At which biaxial strain in the (001) plane does the Fermi velocity of Mo (bcc) reach 7.94 ×10⁵ m/s, within 0.01 ×10⁵ m/s? Calculations with PBE in VASP answer this. We are restricted to runs at -0.75, 0, +0.75 and +1.5 %.

At +0.75 %, the first calculation gives 7.77 ×10⁵ m/s. The value is below the target. With only one run, the direction is not yet known, so we try +1.5 % as well and obtain 7.66 ×10⁵ m/s. From a straight line through the two latest points, the target should be near -0.41 %. At -0.75 %, the nearest possible setting, we get 7.94 ×10⁵ m/s. Since this value lies within the tolerance, no further run is needed.